Target volume per atom for LuZrAu3Pt (Cm): search over the pressure

At which pressure does the volume per atom of LuZrAu3Pt (Cm) reach 17.562 Å³, within 0.090 Å³? We answer this with PBE calculations in the unnamed code. The choice of setting is limited to 0, 4, 8 and 16 GPa.

A first calculation at 0 GPa yields 19.290 Å³. The value so far is too high. Since pressure lowers the volume per atom, the next setting is 4 GPa. It gives 18.751 Å³. From a straight line through the last two points, the target lies at about 12.8 GPa. The run at 16 GPa gives 17.537 Å³. The target is met within the tolerance, and the search is complete.